Tuning the volume per atom of MgZn4O5 (R3m) by biaxial strain in the (0001) plane

The question was at which biaxial strain in the (0001) plane the volume per atom of MgZn4O5 (R3m) reaches 12.58 Å³, within 0.03 Å³. We answered it with PBE calculations in VASP 6.6.1. Runs were only possible at -1.5, 0, +1.5 and +3 %.

Starting at 0 %, we obtained 12.35 Å³. Because stretching a crystal usually gives it more volume and the last result was too low, the next setting followed directly: +1.5 %. Its run gave 12.58 Å³. It lay within the tolerance, and the search stopped there.